Which of 12 crystals of space group Cm has a band gap of 2.58 eV, within 0.10 eV? The band gap is calculated for one candidate at a time, with PBE in SIESTA. Structure relaxation was done earlier, with PBEsol. For all candidates, the mean atomic mass is known in advance. The values are as follows.

| candidate | mean atomic mass (u) |
|---|---|
| Sc3AlIn2N6 | 39.6 |
| NaLaZn2Ag2 | 84.7 |
| Sc2AlInO6 | 32.8 |
| Y2AlGa2N5 | 41.4 |
| ScGaO3 | 32.5 |
| HfCrCN | 64.1 |
| LaTi2SbO6 | 45.2 |
| Al2InB3N6 | 23.8 |
| HfTiTaVSi8 | 56.9 |
| Ni5Pd2IrSi8 | 57.7 |
| ScGe2SbTe5 | 105.6 |
| YSc2Al3N6 | 28.7 |

Earlier results for crystals of space group Cm show that those with a higher mean atomic mass mostly have a smaller band gap. This trend guided the choice of candidates.

The first calculation, for LaTi2SbO6, gives 0.00 eV. This is too low. A crystal with a lower mean atomic mass is next. This is Al2InB3N6, with a mean atomic mass of 23.8 u. It gives 2.60 eV. The value for Al2InB3N6 is 2.60 eV, which meets the target of 2.58 eV. Two runs were needed.